Using LDA in CP2K, we look for the biaxial strain in the (001) plane at which the volume per atom of Si2Ge3Sn (I-4m2) equals 23.154 Å³ to within 0.040 Å³. Keep in mind that calculations are available only at 0, +1, +2 and +3 %, so the answer has to be one of these settings.

The first run, at 0 %, gives 22.603 Å³. So far the result is too low. Recall that stretching a crystal usually gives it more volume. Following that, we try +1 % next and obtain 22.880 Å³. A linear estimate from the last two points puts the target near +2.0 %. We take the closest setting, +2 %, and obtain 23.151 Å³. This meets the target of 23.154 Å³ within the tolerance, so no further runs are needed.